Biaxial strain in the (0001) plane and the strain normal to the plane of Ge (P6_3/mmc)

At which biaxial strain in the (0001) plane does the strain normal to the plane of Ge (P6_3/mmc) come to 0.65 %, within 0.07 %? The question is addressed by calculations with r2SCAN, carried out in GPAW 26.7.0. Calculations are available only at -2, -1, +1 and +2 %, so the question can be answered only for these settings.

For the first run, at -1 %, the value obtained is 0.30 %.

It is known that a crystal that is stretched in a plane usually gets thinner across it. With the current value too low, the search therefore continues at -2 %, where the result is 0.62 %.

Since the target of 0.65 % is met within the tolerance, the search stops here.